# Selecting one of the crystals of space group C2 by its bulk modulus

Which of 8 crystals of space group C2 has a bulk modulus of 71 GPa, within 5 GPa? The bulk modulus is calculated for one candidate at a time, with PET-OMat-S in UPET 0.3.1.

The table lists the candidates with their volume per atom. The values come from earlier calculations.

```
candidate,volume per atom (Å³)
Cu2B2Te3S,19.7
Zr3Hf5Si8,17.4
InCuSeS,23.6
ScGa2InB4N8,9.0
Mg3Zn3In4N8,14.2
TaNb3P4,16.1
Al3GaFe2,13.0
In2Cu2Te3S,28.5
```

Earlier results for crystals of space group C2 show that those with a larger volume per atom mostly have a lower bulk modulus. This trend guided the choice of candidates.

The search begins with Zr3Hf5Si8, which gives 145 GPa. This is too high. A crystal with a larger volume per atom is next. This is InCuSeS, with a volume per atom of 23.6 Å³. It gives 54 GPa. This falls short of the target. Cu2B2Te3S is chosen next, since its volume per atom of 19.7 Å³ is smaller. The result is 77 GPa. Of the values computed in three runs, the one for Cu2B2Te3S (77 GPa) came closest. By those results and the search rule, the wanted crystal should have a volume per atom between 19.7 Å³ and 23.6 Å³. No untried candidate falls there, so the search ends without a result.